**A crystal with the wanted work function among films that contain silicon**

You want to know which of 10 films that contain silicon comes to a work function of 4.72 eV, give or take 0.04 eV. I work through them one at a time with PBE in VASP.

Here is the mean nearest-neighbour distance for each candidate, as known from earlier calculations.

| candidate | crystal structure | film | mean nearest-neighbour distance (Å) |
|---|---|---|---|
| TiCoSi(001) | Pnma | 13.8 Å | 2.369 |
| CrSi(001) | P2_13 | 4.6 Å | 2.262 |
| WSiN2(11-20) | P3m1 | 5.8 Å | 1.837 |
| ZrSi(010) | Pnma | 7.6 Å | 2.557 |
| CoNiSi4(100) | Pmmn | 3.8 Å | 2.301 |
| TiCo2MoSi2(100) | Pmn2_1 | 7.2 Å | 2.330 |
| SiC(11-20) | P3m1 | 9.3 Å | 1.743 |
| CoRuSi2(110) | P4/mmm | 6.2 Å | 2.397 |
| HfSiTe(100) | P4/nmm | 3.7 Å | 2.723 |
| WMoSi4(010) | P2_1/m | 6.8 Å | 2.559 |

For films that contain silicon, earlier results show the work function mostly falling as the mean nearest-neighbour distance rises. I use this to pick the next candidate.

For WMoSi4(010), the first candidate, the work function comes out at 4.26 eV.

The value is too low. Next is CrSi(001), with a smaller mean nearest-neighbour distance of 2.262 Å, and it gives 4.61 eV.

The result falls short, so a crystal with a smaller mean nearest-neighbour distance comes next. For WSiN2(11-20) (1.837 Å) I get 4.73 eV.

This meets the target 4.72 eV within the tolerance, and the search ends with this crystal.